**Finding the strain along [001] under uniaxial stress that gives WSnO5 (Pm) a set band gap**

The question is which strain along [001] under uniaxial stress brings the band gap of WSnO5 (Pm) to 0.26 eV, within 0.01 eV. Each run uses PBEsol in GPAW 26.7.0. Available settings for runs: 0, +1.2, +2.4 and +3.6 %, and none in between.

Starting at +2.4 % gives 0.21 eV. One run cannot tell which way raises the value. A run at +3.6 % gives 0.15 eV. On a straight line through the last two points, the target lies at about +1.4 %. A run at the nearest setting, +1.2 %, gives 0.26 eV. This is within tolerance of the target, 0.26 eV, and the search ends after three runs.